### Target minimum direct gap for AlGa2InP4 (P-4m2): search over strain along [001] under uniaxial stress

At which strain along [001] under uniaxial stress does the minimum direct gap of AlGa2InP4 (P-4m2) reach 1.31 eV, within 0.01 eV? We answer this with PBEsol calculations in VASP. The available runs cover 0, +1.5, +3 and +4.5 % and no other settings.

The first run, at 0 %, gives 1.35 eV. Run one was made at the edge of the available settings. Its value was too high, which leaves settings on one side only. Setting +1.5 % comes next and gives 1.34 eV. The value moved toward the target without reaching it. At +3 %, further on, the result is 1.31 eV. This is within the tolerance, so the search stops here.